**Search among films with (010) faces that contain nitrogen for a target ionisation energy**

The aim is to find, among 8 films with (010) faces that contain nitrogen, one with an ionisation energy of 5.015 eV, within 0.060 eV. Candidates are calculated one by one with PBE in CP2K. All calculations start from structures previously relaxed with PBEsol.

Earlier calculations give the band gap of each candidate:

| candidate | crystal structure | film | band gap (eV) |
|---|---|---|---|
| Sc5Al5In10Sb4N16(010) | – | 8 Å, Sb at the surface | 0.94 |
| Sc3InN4(010) | C2/m | 6.4 Å | 1.06 |
| Ge2N2O(010) | Cc | 10.8 Å | 1.90 |
| YSc3InN5(010) | Imm2 | 6.9 Å | 0.75 |
| Lu3InN4(010) | C2/m | 8.3 Å | 0.32 |
| GaInN2(010) | Pmc2_1 | 11.7 Å | 0.58 |
| TiSiN2O(010) | Cc | 11.6 Å | 1.84 |
| AlGaInN3(010) | Cm | 4.9 Å | 0.85 |

The choice follows a trend seen in earlier results for films with (010) faces that contain nitrogen: where the band gap is larger, the ionisation energy is mostly higher.

Starting with Sc5Al5In10Sb4N16(010) gives an ionisation energy of 5.337 eV.

Since the value is above the target, a candidate with a smaller band gap follows: YSc3InN5(010), at 0.75 eV. Result: 3.722 eV.

Joining the last two results by a straight line, the target corresponds to a band gap near 0.90 eV. Next is AlGaInN3(010), at 0.85 eV, giving 5.177 eV.

The search ended without a match. The wanted crystal should have a band gap between 0.75 eV and 0.85 eV. None of the untried candidates lies in this interval. Closest: AlGaInN3(010), with 5.177 eV.